# Matching a desired band gap within a set of crystals that contain germanium

Among 11 crystals that contain germanium, one with a band gap of 5.18 eV (tolerance 0.07 eV) is sought. Candidates are calculated one after the other with r2SCAN in GPAW 26.7.0.

The table below gives the mean nearest-neighbour distance of the candidates, as obtained in earlier calculations.

| candidate | structure | mean nearest-neighbour distance (Å) |
|---|---|---|
| PtIrGe2 | Pmn2_1 | 2.4666 |
| CoPt3Si3Ge | Pm | 2.3664 |
| Ni2Ir5Si2Ge2 | P3m1 | 2.4757 |
| Si5GeSn2 | Pm | 2.4360 |
| ZrSi2Ge2C | Imm2 | 2.1136 |
| SiGe5 | Imm2 | 2.4236 |
| HfNiGe | half-Heusler | 2.5204 |
| Ge5Sn3 | P-43m | 2.5572 |
| Mo2SiGe3 | Pm | 2.5669 |
| HfSi2GeO8 | C2 | 1.6644 |
| ZrTiGe2O6 | I4mm | 1.9425 |

Since earlier results for crystals that contain germanium show that a larger mean nearest-neighbour distance mostly goes with a smaller band gap, the mean nearest-neighbour distance serves as a guide in this search. We start with ZrTiGe2O6, which gives 1.85 eV. This is too low, so a crystal with a smaller mean nearest-neighbour distance is next: HfSi2GeO8, whose mean nearest-neighbour distance is 1.6644 Å. It gives 5.22 eV. The search is complete after two runs, with this crystal as the result.